The task is to find the strain along [010] under uniaxial stress that brings the uniaxial stress of Y4AsClO4 (P2/m) to -1.6 GPa, within 0.2 GPa. Each run is a calculation with LDA in CP2K. Only the settings -1, -0.5, +0.5 and +1 % are available for the calculations.

Start with a run at +0.5 %. This gives 0.8 GPa. Physics helps here: more stretching needs more tensile stress. The current value is too high. So we move to -1 %. Its result is -1.6 GPa. That is close enough to -1.6 GPa. No further run is needed.